## Finding the share of N replaced by As that sets the distance to the site's neighbours of Ta2Nb3N5 (C2)

At what share of N replaced by As does the distance to the site's neighbours of Ta2Nb3N5 (C2) reach 2.42 Å, to within 0.01 Å? We answer this with calculations using MACE-MPA-0 in MACE. The settings at which a run can be made are 0, 6.67, 10 and 20 %, and none besides.

At 20 % the calculation gives 2.46 Å.

The opening run, at an extreme setting, gave too high a value. That leaves settings on a single side. Next is 6.67 %, with a result of 2.42 Å. This meets the target of 2.42 Å within the tolerance, and the search ends after two runs.